## ZrHfSe4 (single layer): film height as a function of biaxial strain in its plane

The question is at which biaxial strain in its plane the film height of ZrHfSe4 (single layer) reaches 3.079 Å, within 0.004 Å. Calculations with PBEsol in Quantum ESPRESSO 7.5 answer it. Each run must use one of the settings 0, +0.8, +1.6 and +2.4 %.

The search starts at +0.8 %. The value there is 3.134 Å. The result is too high. A second point is needed to find the direction. At +1.6 % the value is 3.106 Å. Drawing a straight line through the last two results gives about +2.37 %. The closest setting available is +2.4 %. It yields 3.078 Å. This lies within the tolerance, and the search ends.